## Finding the strain along [100] under uniaxial stress that gives OsSb2 (Pnnm) a chosen density

Our task is to find the strain along [100] under uniaxial stress at which OsSb2 (Pnnm) has a density of 10.81 g/cm³, within 0.01 g/cm³. Calculations with PET-OMat-S, run in UPET, will answer it. We can carry out runs at -2, -1, 0, +1 and +2 % and at no other settings.

We begin at 0 % and obtain 10.85 g/cm³. So far the value is too high. Physics gives a clear hint here: stretching a crystal usually lowers its density. Following that hint, we move to +2 % and obtain 10.78 g/cm³. By a straight-line estimate from the two latest runs, we need about +1.1 %. The closest setting is +1 %, which gives 10.81 g/cm³. This is within the tolerance, and the search ends here after three runs.

Here are all the runs from this section, arranged in the order in which they were performed.

| strain (%) | density (g/cm³) |
|---|---|
| 0 | 10.85 |
| 2 | 10.78 |
| 1 | 10.81 |